10 crystals that contain selenium. Looking for a band gap of 1.00 eV (within 0.05 eV). One calculation per candidate, r2SCAN+rVV10 in VASP 6.6.1. Geometry came from an earlier relaxation with PBEsol, not with the method used here.

Mean atomic mass for all candidates, known beforehand:

```
candidate           mean atomic mass (u)
YSbTeSe (R3m)                        104
GaAgSeS (Cc)                          72
Ta3SbSe10 (P4mm)                     104
KAg3Se2 (C2/m)                        87
ZnHgSeS (R3m)                         94
GaIn3Se4 (I422)                       91
Li2Ga2TeSe3 (Fmm2)                    65
Cs2SiSe3 (C2/m)                       88
Mg2SiGeSe6 (R3)                       62
Mg2Pb3SeS4 (Imm2)                     88
```

Among crystals that contain selenium, earlier results link a higher mean atomic mass to a smaller band gap in most cases. The choice follows this. First candidate: ZnHgSeS. Band gap: 0.24 eV. Under target, so lower mean atomic mass next. Candidate KAg3Se2, mean atomic mass 87 u. Result: 0.22 eV. KAg3Se2 moved away from the target, against the rule of thumb. So mean atomic mass is not all that counts. Search continues. Under target, so lower mean atomic mass next. Candidate GaAgSeS, mean atomic mass 72 u. Result: 1.01 eV. This is the one. We stop here.